Which of 15 crystals that contain germanium has a minimum direct gap of 3.8 eV, within 0.1 eV? We answer this by calculating the minimum direct gap of one candidate after another with PBE in CP2K.

The mean nearest-neighbour distance of each candidate is known from earlier calculations and is listed below.

```json
[
  {"candidate": "ZrGe2SnO8 (Cmmm)", "mean nearest-neighbour distance (Å)": 1.97},
  {"candidate": "Ge2SiN4 (Cc)", "mean nearest-neighbour distance (Å)": 1.80},
  {"candidate": "ZrGe2O6 (C222)", "mean nearest-neighbour distance (Å)": 1.78},
  {"candidate": "HfSiGeO6 (P2)", "mean nearest-neighbour distance (Å)": 1.71},
  {"candidate": "ZnGeO2 (Pmn2_1)", "mean nearest-neighbour distance (Å)": 1.93},
  {"candidate": "SiGeO4 (Ima2)", "mean nearest-neighbour distance (Å)": 1.66},
  {"candidate": "Si5Ge9 (R3m)", "mean nearest-neighbour distance (Å)": 2.43},
  {"candidate": "SrSiGe2S5 (Cm)", "mean nearest-neighbour distance (Å)": 2.39},
  {"candidate": "HfSi5Ge6 (C2)", "mean nearest-neighbour distance (Å)": 2.45},
  {"candidate": "Si2GeSnO8 (C2/m)", "mean nearest-neighbour distance (Å)": 1.84},
  {"candidate": "Si2GeSnO8 (Pmmm)", "mean nearest-neighbour distance (Å)": 1.86},
  {"candidate": "MgCdGe2O6 (R3)", "mean nearest-neighbour distance (Å)": 1.96},
  {"candidate": "HfSiGe2O8 (Pmmm)", "mean nearest-neighbour distance (Å)": 1.90},
  {"candidate": "SiGeSn2O8 (C2)", "mean nearest-neighbour distance (Å)": 1.75},
  {"candidate": "TiGeO3 (Amm2)", "mean nearest-neighbour distance (Å)": 1.86}
]
```

For crystals that contain germanium, earlier results indicate that the minimum direct gap is mostly smaller where the mean nearest-neighbour distance is larger. This trend guides the search.

We start with TiGeO3, which gives 2.4 eV.

Being below the target, the result calls for a smaller mean nearest-neighbour distance. The next candidate, SiGeO4 at 1.66 Å, gives 3.8 eV.

This crystal is therefore the one sought, found after two runs.